The task is to find, among 16 crystals of space group R-3m, one with an elastic constant C13 of 104.8 GPa, within 4.0 GPa. Candidates are calculated one by one with PET-OMat-S in UPET 0.3.1. We start from known values. Earlier calculations give the following mean nearest-neighbour distance for the candidates:

| candidate | mean nearest-neighbour distance (Å) |
|---|---|
| Li4SeS | 2.498 |
| HfCdBi2 | 3.235 |
| AlCoCu2 | 2.555 |
| VCoSi4 | 2.352 |
| Ge2Pb3Se5 | 2.960 |
| Sn5Bi | 3.140 |
| Ca2PCl | 2.892 |
| ZrSi5N8 | 1.854 |
| Nb2Ni3Ag | 2.595 |
| Cu3Pd2 | 2.576 |
| CoCu | 2.492 |
| GePb4Te5 | 3.209 |
| Sc4GaN5 | 2.230 |
| AlCuO2 | 1.891 |
| Ge8Te4SeS3 | 2.829 |
| EuPbTe2 | 3.293 |

Earlier data on crystals of space group R-3m help here. Those with a larger mean nearest-neighbour distance tend to have a lower elastic constant C13. So the mean nearest-neighbour distance points to the next candidate. Start with Ge8Te4SeS3. Result: 33.5 GPa. Too low. Next comes a crystal with a smaller mean nearest-neighbour distance, ZrSi5N8 (1.854 Å). Result: 103.7 GPa. This is the crystal that was sought.